On the biaxial strain in the (001) plane required for a given in-plane stress in Li6WSiTe8 (P-42m)

This page records a search for the biaxial strain in the (001) plane that brings the in-plane stress of Li6WSiTe8 (P-42m) to -0.293 GPa (tolerance 0.030 GPa), using PBE as implemented in the unnamed plane-wave code. Only the following settings can be computed: -1.6, -0.8, +0.8 and +1.6 %.

The value obtained at +1.6 %, the starting point, is 0.263 GPa.

The result up to this point is too high. Given that more stretching needs more tensile stress, the setting +0.8 % is taken next, and it gives 0.133 GPa.

Fitting a straight line to the two most recent points suggests about -1.82 %. The closest setting that can be used is -1.6 %, where the result is -0.295 GPa.

The tolerance is satisfied with this run, which concludes the search after three runs.